**Search for a target minimum optical phonon frequency among crystals of three elements**

The question is which of 13 crystals of three elements has a minimum optical phonon frequency of 48.7 cm⁻¹, within 6.0 cm⁻¹. The minimum optical phonon frequency is calculated for one candidate at a time with PET-OMat-S in UPET 0.3.1. Earlier calculations provide the bulk modulus for every candidate. These values are given in the following table.

| candidate | structure | bulk modulus (GPa) |
|---|---|---|
| SrFePt | Imma | 88.6 |
| Co2CuAg | P2/m | 146.0 |
| Zr4NbN5 | Immm | 249.2 |
| Sc5FeN6 | P-3m1 | 195.5 |
| Nb3CN2 | I4/mmm | 274.2 |
| MgNi4S6 | R-3 | 104.7 |
| AlIn5P6 | P3m1 | 61.5 |
| Ti3CN | R-3 | 193.1 |
| Fe2Co3Pt | P-3m1 | 181.2 |
| SrHfC4 | C2/m | 104.8 |
| Si4GeC5 | I-4 | 197.3 |
| AlCu2Mo3 | P4/mmm | 191.2 |
| ScAgS2 | P3m1 | 68.3 |

Earlier results show a trend for crystals of three elements: those with a higher bulk modulus mostly have a higher minimum optical phonon frequency. Candidates are chosen with this in mind.

The first calculation concerns Ti3CN. Its minimum optical phonon frequency comes out at 204.7 cm⁻¹.

Because the result lies above the target, the choice falls on a crystal with a lower bulk modulus, namely AlIn5P6 (61.5 GPa). The calculated value is 35.3 cm⁻¹.

On a linear estimate from the last two results, the target corresponds to a bulk modulus of about 71.9 GPa. The nearest remaining candidate is ScAgS2, with 68.3 GPa. It gives 45.5 cm⁻¹.

This lies within the tolerance, and the crystal is accordingly the one being looked for.